MgB2Br8 (P-3m1): setting the mean nearest-neighbour distance by changing the pressure

At which pressure does the mean nearest-neighbour distance of MgB2Br8 (P-3m1) reach 2.0649 Å, within 0.0020 Å? Calculations with PBE+D3(BJ) in VASP answer this. Only the values 0, 2, 4 and 8 GPa can be sampled in the calculations.

At 4 GPa, the first run gives 2.0546 Å. The value so far is too low. We know that pressure usually brings the atoms closer together. The next run therefore used 0 GPa. It gave 2.0780 Å. A straight line through the last two runs reaches the target at about 2.2 GPa. The nearest available setting is 2 GPa, which gives 2.0661 Å. This value is close enough to the target. The search is complete after three runs.

The table below lists all runs in the order in which they were made.

| pressure (GPa) | mean nearest-neighbour distance (Å) |
|---|---|
| 4 | 2.0546 |
| 0 | 2.0780 |
| 2 | 2.0661 |